Going through crystals that contain tin to match a longitudinal speed of sound

Which of 11 crystals that contain tin has a longitudinal speed of sound of 7.4 km/s, within 0.2 km/s? To find out, we run PBEsol calculations in the unnamed plane-wave code, one candidate per run. Earlier calculations have the mean nearest-neighbour distance for all the candidates, listed below.

| candidate | structure | mean nearest-neighbour distance (Å) |
|---|---|---|
| SnSiO4 | F-43m | 1.663 |
| Ge2SnN4 | Pm | 1.867 |
| Si3Ge4Sn | P-43m | 2.442 |
| InSn | NiAs type | 3.059 |
| ZnSnO3 | R3c | 2.004 |
| SnPb5Se2S4 | Cmmm | 2.931 |
| SiGe2Sn | P-4m2 | 2.482 |
| CsSnBr3 | cubic perovskite | 3.115 |
| SiSn3O8 | P2 | 1.900 |
| Si7SnC8 | Pm | 1.894 |
| PtSnTe4 | Imma | 2.725 |

We can lean on earlier results here. For crystals that contain tin, a larger mean nearest-neighbour distance mostly comes with a lower longitudinal speed of sound.

1. We start with CsSnBr3, whose longitudinal speed of sound comes out as 2.9 km/s.
2. This undershoots. The search turns to ZnSnO3, whose mean nearest-neighbour distance is smaller at 2.004 Å. The result is 6.5 km/s.
3. A straight line through the last two results puts the target at a mean nearest-neighbour distance of about 1.726 Å. Of the candidates left, SnSiO4 is nearest, at 1.663 Å, and gives 7.3 km/s.

So this is the crystal we were looking for.